This page records a search for the strain along [100] under uniaxial stress that brings the uniaxial stress of Si2Ge (Cm) to −3.042 GPa (tolerance 0.300 GPa), using PBEsol as implemented in GPAW. Calculations are available only at -2, -1, +1 and +2 %.

Starting at −1 %, the calculation returns −1.413 GPa. The result up to this point is too high. Given that more stretching needs more tensile stress, the setting −2 % is taken next, and it gives −2.836 GPa. This agrees with the target of −3.042 GPa within the tolerance, and the search ends after two runs.